At which biaxial strain in the (0001) plane does the density of WMoTe4 (P-3m1) reach 8.42 g/cm³, within 0.01 g/cm³? Calculations with rev-vdW-DF2 in VASP 6.6.1 answer this. We can run at -0.75, 0, +0.75 and +1.5 %. No other settings are possible.

At 0 %, the first run yields 8.61 g/cm³.

So far the result is too high. Since stretching a crystal usually lowers its density, the next run uses +1.5 %. The result is 8.42 g/cm³.

This is within the tolerance of the target, 8.42 g/cm³. The search ends here, after two runs.